We want the biaxial strain in the (001) plane at which PdPtSi2 (Pmn2_1) has a mean nearest-neighbour distance of 2.4657 Å, to within 0.0004 Å. The runs use PBE in SIESTA 5.4.2. The available settings are 0, +1, +2 and +3 %. There are no runs at any other setting.

We start at 0 %. That gives 2.4570 Å. We know that stretching a crystal usually moves its atoms apart. With the current value too low, that points to +1 %, and the run there gives 2.4620 Å. Draw a straight line through the last two points: it hits the target near +1.7 %. We take +2 %, the closest setting, and get 2.4641 Å. On a straight line through the last two results, the target sits at about +2.8 %. At +3 %, the nearest setting, we get 2.4659 Å. Inside the tolerance. The search finishes after four runs.